# Finding the thickness of a film with (110) faces that gives TiN (rock salt) a chosen surface energy

For TiN (rock salt) I look for the thickness of a film with (110) faces at which the surface energy comes to 2.667 J/m², within 0.001 J/m², using PET-OMat-S calculations in UPET. I can only run the calculation at 4.5, 7.5, 10.5 and 13.5 Å, so I will restrict the search to these settings.

My first calculation is at 4.5 Å. It gives 2.806 J/m². My first run used a setting at one end of the range, and the value came out too high. That leaves settings on one side only, so I try 7.5 Å next, which gives 2.669 J/m². Right direction, too small a step. Moving on to 10.5 Å, I find 2.667 J/m². The result lies within the tolerance of the target, so I am done after three runs.